Finding the share of S replaced by Te at which GaS (single layer) reaches a given lattice parameter a

At which share of S replaced by Te would the lattice parameter a of GaS (single layer) come to 4.19 Å, within 0.03 Å? This was determined by CHGNet 0.3.0 calculations in the chgnet package. Runs were possible only at the following settings: 0, 25, 50, 75 and 100 %.

The search began at 50 %, which gave 3.75 Å. The result was too low. With only one point, the direction was unknown, so 0 % was tried next, and it gave 3.62 Å. The step had moved the value the wrong way. A run on the other side, at 75 %, gave 4.05 Å. The last two runs, joined by a straight line, pointed to about 99 %. At 100 %, the closest available setting, the result was 4.19 Å. The result lay close enough to the target of 4.19 Å, so the search stopped here.